## Pressure required for a target lattice parameter c of V2ZnO6 (C2/m)

Target: a lattice parameter c of 6.38 Å for V2ZnO6 (C2/m), within 0.01 Å, set by pressure. Runs use r2SCAN in VASP 6.6.1. Settings other than 0, 2, 4, 6 and 8 GPa are not available.

A first run at 2 GPa yields 6.50 Å.
So far the value is too high, and pressure usually shortens the lattice parameters. This points to 4 GPa, which gives 6.45 Å.
The last two runs, joined by a straight line, reach the target at about 6.8 GPa. The run at 6 GPa, the nearest setting, yields 6.41 Å.
A linear estimate from the last two runs puts the target near 7.5 GPa. The closest setting available is 8 GPa, which gives 6.38 Å.
The target 6.38 Å is met within the tolerance, which ends the search after four runs.